# Search over biaxial strain in the (111) plane for a target volume per atom in SrTiO3 (cubic perovskite)

The aim is to find the biaxial strain in the (111) plane for which SrTiO3 (cubic perovskite) has a volume per atom of 11.58 Å³, with a tolerance of 0.03 Å³. Each run is a calculation with PBEsol in VASP 6.6.1. Calculations are available only at the following settings: -4.5, -3, -1.5 and 0 %.

We start at 0 %, which gives 11.83 Å³. We know that stretching a crystal usually gives it more volume. With the value too high, the next run uses -1.5 % and gives 11.59 Å³. That is close enough to the target of 11.58 Å³, and the search ends after two runs.